Using PBE+D3(BJ) in VASP, we searched for the biaxial strain in the (0001) plane giving a mean nearest-neighbour distance of 2.4340 Å for WMo3Se2S6 (P3m1), to within 0.0020 Å. Runs were possible only at 0, +1.5, +3 and +4.5 %.

The first run, at +3 %, gave 2.4450 Å. 0 % came next and gave 2.4234 Å. It was chosen because the value had been too high and stretching a crystal usually moves its atoms apart. Following a straight line through the previous two runs to about +1.5 %, we ran at the nearest setting, +1.5 %, and obtained 2.4342 Å. This was within the tolerance, and the search ended after three runs.